## Which pressure gives HfB2 (P6/mmm) the volume per atom I want

To find the pressure at which the volume per atom of HfB2 (P6/mmm) comes to 9.517 Å³, give or take 0.020 Å³, I did a series of r2SCAN runs in VASP 6.6.1. Runs are possible at 0, 2.5, 5 and 10 GPa and at no other settings.

First run: 0 GPa, result 9.858 Å³. The result so far is too high. Since pressure lowers the volume per atom, I moved to 2.5 GPa, which gives 9.765 Å³. By a straight line through the two latest results the target lies at about 9.2 GPa. At 10 GPa, the closest available, I get 9.512 Å³. That is close enough to 9.517 Å³, so I ended the search here.